## Tuning the volume per atom of ZrHfNbN3 (P3m1) by biaxial strain in the (0001) plane

Exercise: at which biaxial strain in the (0001) plane does the volume per atom of ZrHfNbN3 (P3m1) reach 11.763 Å³, within 0.010 Å³? Calculations with PBE in Quantum ESPRESSO 7.5 answer this. Only the settings 0, +0.5, +1 and +1.5 % can be used for runs.

A first run at 0 % yields 11.567 Å³. With the value too low and given that stretching a crystal usually gives it more volume, the search moves to +0.5 %. Result: 11.631 Å³. A linear estimate gives about +1.53 %. The nearest setting that can be run is +1.5 %. It gives 11.758 Å³. This matches 11.763 Å³ within the tolerance, which ends the search.

The table below collects each run in turn, from first to last.

```
strain (%)  volume per atom (Å³)
0                         11.567
0.5                       11.631
1.5                       11.758
```